Finding a crystal with a given maximum zone-centre phonon frequency without LO shift among crystals that contain lithium

To find which of 11 crystals that contain lithium reaches a maximum zone-centre phonon frequency without LO shift of 509.8 cm⁻¹ within 10.0 cm⁻¹, candidates are calculated in turn with r2SCAN in VASP.

The table below gives the mean nearest-neighbour distance of each candidate, taken from earlier calculations.

```
candidate             mean nearest-neighbour distance (Å)
Li3Sb (Fm-3m)                                       2.831
Li3ClO (Pm-3m)                                      2.087
Li3BrO (Pm-3m)                                      2.142
Li3Bi (Fm-3m)                                       2.910
LiH (rock salt)                                     2.004
LiAg (CsCl type)                                    2.724
Li3Pb (Fm-3m)                                       2.898
LiAgO (half-Heusler)                                2.314
Li3Ge (Fm-3m)                                       2.690
Li2BrCl (P4/mmm)                                    2.647
Li2CuSb (F-43m)                                     2.730
```

The search is guided by a trend seen in earlier results for crystals that contain lithium, where a larger mean nearest-neighbour distance mostly comes with a lower maximum zone-centre phonon frequency without LO shift.

We begin with Li2CuSb, for which the calculation gives 360.1 cm⁻¹. The value is below the target. The next candidate therefore has a smaller mean nearest-neighbour distance: Li3BrO, at 2.142 Å, gives 482.2 cm⁻¹. A straight line through the last two results puts the target at a mean nearest-neighbour distance of about 2.009 Å. Of the crystals left, LiH comes nearest (2.004 Å), and it gives 616.0 cm⁻¹. Joining the last two results with a straight line points to a mean nearest-neighbour distance of about 2.114 Å. Among those still untried, Li3ClO (2.087 Å) is nearest, and its result is 578.9 cm⁻¹. The search for a crystal with a target of 509.8 cm⁻¹ stops here without a result. Judging from the computed values and the guiding rule, such a crystal would need a mean nearest-neighbour distance between 2.087 Å and 2.142 Å, and no candidate left to try lies in that interval. The nearest value came from Li3BrO, which reached 482.2 cm⁻¹.